The volume per atom of Ba4PdO6 (R-3c) was calculated with VASP 6.6.1 at the LAK level for several values of the biaxial strain in the (10-10) plane, until a value of 18.436 Å³ was reached within 0.030 Å³. Only the settings 0, +0.8, +1.6 and +2.4 % could be sampled in the calculations.

A first run at 0 % gave 18.083 Å³. The value obtained so far was too low. Since stretching a crystal usually gives it more volume, the search moved to +1.6 %, which gave 18.427 Å³. The target is thus reached at +1.6 %, with 18.427 Å³, after two runs in total.